### Finding a suitable band gap among crystals that contain calcium

Which of 11 crystals that contain calcium has a band gap of 5.30 eV, within 0.20 eV? The band gap was calculated for one candidate at a time with HSE06@PBE in GPAW. The geometries were taken from an earlier relaxation performed with LDA. The known mean atomic masses of the candidates are as follows.

| candidate | structure | mean atomic mass (u) |
|---|---|---|
| CaMg3O8 | R-3 | 20 |
| BaCa2As2 | P-3m1 | 73 |
| CaClF | half-Heusler | 32 |
| BaCaZr2O6 | Pm | 46 |
| Ca5ZnO6 | P-3m1 | 30 |
| BaCa2Sb2 | P-3m1 | 92 |
| CsCaH3 | cubic perovskite | 35 |
| BaCa2Bi2 | P-3m1 | 127 |
| CaSnO3 | Pnma | 41 |
| BaCaZr2O6 | Amm2 | 46 |
| CaBe2As2 | P-3m1 | 42 |

For crystals that contain calcium, earlier results indicate that the band gap is mostly smaller where the mean atomic mass is higher. The choice of candidates follows this tendency. The first candidate is BaCaZr2O6 (Pm), whose band gap comes out as 5.03 eV. The next candidate is CaBe2As2, selected for its lower mean atomic mass of 42 u, since the previous value was too low. Its result is 1.29 eV. Against the rule of thumb, CaBe2As2 takes the result further from the target. This indicates that the mean atomic mass does not account for everything, and the search is continued. To raise the result, a candidate with a lower mean atomic mass is needed. CaMg3O8, at 20 u, gives 5.66 eV. Linear estimate from the last two points: target at a mean atomic mass of about 22 u. Closest remaining candidate: Ca5ZnO6, at 30 u. Result: 5.21 eV. The result falls within the tolerance, so this crystal is the one that was looked for, and the search ends after four runs.